To identify which of 13 crystals that contain titanium has a density of 5.32 g/cm³ within 0.20 g/cm³, we compute the density of individual candidates sequentially with MACE-MPA-0 in MACE 0.3.16. Known values of mean atomic mass for the candidates are given below.

| candidate | structure | mean atomic mass (u) |
|---|---|---|
| Ti2W2C3N | Fmm2 | 64.18 |
| BaTiSe3 | cubic perovskite | 84.42 |
| LaTi2BiO6 | R32 | 53.96 |
| TiAlCo2 | Heusler | 48.18 |
| MgTi4ZnS8 | F-43m | 38.40 |
| TiRuTe | half-Heusler | 92.18 |
| Sr3CaTi2Pb2O12 | P-4 | 50.25 |
| TiCoPt2Si4 | Pm | 76.16 |
| Ti3PbO8 | Cmmm | 39.90 |
| CaTiSO2 | P3m1 | 30.40 |
| TiMoN | I-4m2 | 52.61 |
| Sr3ZrTiRuO9 | P3m1 | 43.13 |
| ZrTiSeS3 | Amm2 | 52.37 |

Earlier results for crystals that contain titanium show that those with a higher mean atomic mass mostly also have a higher density. This tendency guides the choice of candidates.

For the first candidate, Sr3CaTi2Pb2O12, the calculation yields 6.17 g/cm³.

With the result too high, Sr3ZrTiRuO9 is selected for its lower mean atomic mass (43.13 u). Its calculated value is 5.43 g/cm³.

Accordingly, this is the crystal in question, and the search ends here.